Among crystals of space group P2_1, a crystal with a given band gap

Here 8 crystals of space group P2_1 are searched for a band gap of 0.9 eV, within 0.1 eV, with one candidate at a time calculated by PBE in the unnamed code. The table below lists the mean atomic mass, already known, for each candidate.

```
candidate,mean atomic mass (u)
MgO,20
C,12
BeH2,4
Sc2NF3,27
HfO2,70
Bi2Te2O,138
BeCdS4,42
Hf2O3,81
```

Since earlier results for crystals of space group P2_1 show a higher mean atomic mass mostly going with a smaller band gap, the candidates are chosen accordingly.

Calculated first, BeCdS4 gives 1.7 eV.

Since the result is too high, the next candidate has a higher mean atomic mass. This is HfO2, at 70 u, and it gives 3.9 eV.

The result for HfO2 went the wrong way, which shows that the mean atomic mass is not the only thing that counts. The search continues from here. Next, because the value is too high, comes Bi2Te2O, whose mean atomic mass of 138 u is higher. Its result is 0.9 eV.

This ends the search: Bi2Te2O gives 0.9 eV, after three runs.